The question is which of 9 crystals of four elements has a minimum direct gap of 5.42 eV, within 0.10 eV. I calculated the minimum direct gap with HSE06@PBE in GPAW 26.7.0, one candidate at a time. The structures themselves come from an earlier relaxation with PBE, not with the method used here. These are the candidates, along with their mean atomic mass, which is already known:

```
candidate           mean atomic mass (u)
Ba2NaLiAs2 (P-62m)                 75.74
Mg2ZnCdO4 (P4/mmm)                 36.30
GaInBi2O6 (P-6m2)                  69.85
CsSnPbI5 (Fmmm)                   136.66
AlGaAg2S4 (I-4)                    55.09
Ga2Tl2SeS3 (Pm)                    90.42
Mg2HfGeO6 (R3)                     39.57
Hg3PbTe2Se2 (Pm)                  152.76
Ga4InAs4P (Cm)                     72.44
```

The earlier results for crystals of four elements point to a trend: a higher mean atomic mass mostly goes along with a smaller minimum direct gap. That's what guides the choice here.

Hg3PbTe2Se2 comes first, at 0.81 eV.

That's below the target. Next is Mg2HfGeO6, whose mean atomic mass is lower at 39.57 u, and it gives 5.48 eV.

It's within the tolerance, so this is the one. Total: two runs.